Selecting from crystals that contain nitrogen a crystal with a chosen band gap

Calculations with PW91 in ABINIT 10.8.3 are used to find which of 12 crystals that contain nitrogen has a band gap of 5.34 eV, within 0.10 eV. They are made for one candidate at a time. The geometry of each crystal comes from an earlier relaxation with PBEsol, which is a different method from the one used here.

The table below gives the mean atomic mass of each candidate, which is known beforehand.

```
candidate,structure,mean atomic mass (u)
RbInH8N4,P4/n,19
BN,wurtzite,12
ZrHfTiN3,P3m1,60
YScN2,P3m1,40
Ga2AsN,P3m1,57
ScGaInN3,P3m1,45
YSc2In3N6,P3m1,51
RbAlH8N4,P4/n,13
Ga3P2N,Cmc2_1,48
HfTi2N3,P-3m1,53
ScAl2N3,P3m1,23
TaVN2,P3m1,65
```

The choice is guided by what earlier results show for crystals that contain nitrogen: a higher mean atomic mass usually comes with a smaller band gap.

First we calculate YScN2, which gives 0.00 eV.

The result lies below the target. We therefore turn to a crystal with a lower mean atomic mass, namely BN (12 u), and obtain 5.28 eV.

This crystal satisfies the search, which ends here after two runs.